### Selecting crystals of space group R3m by their minimum direct gap: a worked example

Which of 10 crystals of space group R3m has a minimum direct gap of 1.651 eV, within 0.100 eV? The minimum direct gap is calculated for one candidate at a time with r2SCAN in VASP 6.6.1. All structures had first been relaxed with PBEsol. The properties were then calculated with another method. Below, the candidates are listed together with their mean atomic mass, which is known beforehand.

| candidate | mean atomic mass (u) |
|---|---|
| InAlN2 | 42 |
| Ga3BP4 | 43 |
| Mg3AlGaO6 | 24 |
| Zn4PbS5 | 63 |
| LiSbSO | 44 |
| Zn4CdTe2Se3 | 87 |
| Zn3Be2SeS4 | 42 |
| Ga5In2P7 | 57 |
| Tl3SbS3 | 119 |
| Al3Ga4InSb8 | 91 |

To decide which candidate to try, we use what is known about crystals of space group R3m. Earlier results show that those with a higher mean atomic mass mostly have a smaller minimum direct gap. The first calculation is for Zn4CdTe2Se3 and gives 0.479 eV. This is too low, so the next candidate should have a lower mean atomic mass. We take Ga5In2P7, whose mean atomic mass is 57 u. It gives 1.393 eV. Linear estimate: a mean atomic mass of about 49 u. Nearest candidate left: LiSbSO, with 44 u. Result: 2.263 eV. No crystal was found. To see why the search stops, compare two facts. First, the results so far and the search rule require a mean atomic mass between 44 u and 57 u. Second, none of the candidates not yet tried lies in that range. The result nearest to the range was 1.393 eV, for Ga5In2P7.